## Determination of the biaxial strain in the (0001) plane required for a target volume per atom in AlCuO2 (P6_3/mmc)

The aim was to identify the biaxial strain in the (0001) plane at which AlCuO2 (P6_3/mmc) has a volume per atom of 9.576 Å³, within 0.040 Å³. To this end, PBEsol+D3(BJ) calculations were carried out with the unnamed code. Only the settings -1.2, 0, +1.2 and +2.4 % could be sampled in the calculations.

The search was started at 0 %, where 9.696 Å³ was found. The value obtained so far was too high. Since stretching a crystal usually gives it more volume, the search moved to −1.2 %, which gave 9.501 Å³. No setting was found that meets the tolerance. The results for −1.2 % and 0 %, two neighbouring settings, lie on either side of 9.576 Å³. With 9.501 Å³, −1.2 % comes closest. Interpolating linearly between the two results gives an estimate of about −0.7 %.